**Si3SnO8 (Immm): adjusting share of Si replaced by Hf to reach a prescribed mean nearest-neighbour distance**

The question addressed is which share of Si replaced by Hf brings the mean nearest-neighbour distance of Si3SnO8 (Immm) to 2.1011 Å, within 0.0100 Å. Answers are obtained from PBE calculations carried out in the unnamed code. Calculations are available only at the following settings: 0, 33.3, 66.7 and 100 %.

Starting at 0 %, one obtains 1.8117 Å. The first run used the extreme setting, and the value it gave is too low. Only settings on one side of the range remain, so 33.3 % is tried next. It gives 1.8216 Å. Although the change was in the right direction, the target was not reached. Continuing to 66.7 % yields 1.9277 Å. The last step moved in the right direction but not far enough. The next run is therefore made further on, at 100 %, and gives 2.0972 Å. The target of 2.1011 Å is thereby met within the tolerance, and the search stops here.